Searching films with (010) faces that contain germanium for a target ionisation energy

Among 10 films with (010) faces that contain germanium, one with an ionisation energy of 4.4 eV is sought. The tolerance is 0.1 eV. Candidates are calculated one after the other with r2SCAN in GPAW. Earlier calculations give the band gap of each candidate. The table lists them.

| candidate | crystal structure | film | band gap (eV) |
|---|---|---|---|
| Si2GeSnC2(010) | Cm | 3.4 Å | 1.582 |
| Ge2SnN4(010) | P2_1/m | 6.4 Å | 0.947 |
| Ge6TeSe5(010) | Cm | 5.9 Å | 1.122 |
| ZnCu2GeSe2S2(010) | Pmn2_1 | 13.2 Å | 0.910 |
| Ge2TeSe(010) | Cm | 12.1 Å | 0.851 |
| Sc2HfGeO7(010) | Cm | 4.4 Å | 3.828 |
| ZrSiGe2O8(010) | Cmmm | 9.6 Å | 2.402 |
| CsGeBr2Cl(010) | Cm | 8.0 Å | 3.444 |
| Si3Ge(010) | Pmc2_1 | 20.1 Å, H-capped | 0.762 |
| SiGe(010) | Cm | 7.9 Å, H-capped | 1.383 |

The candidates are films with (010) faces that contain germanium. For such films with (010) faces that contain germanium, earlier results link a larger band gap with a higher ionisation energy in most cases. The choice relies on this link.

The search starts with ZrSiGe2O8(010). The result is 7.2 eV.

The result is too high. Next comes Si3Ge(010), with a smaller band gap of 0.762 eV. Its value is 4.4 eV.

Si3Ge(010) gives 4.4 eV. That meets the target of 4.4 eV. The search took two runs.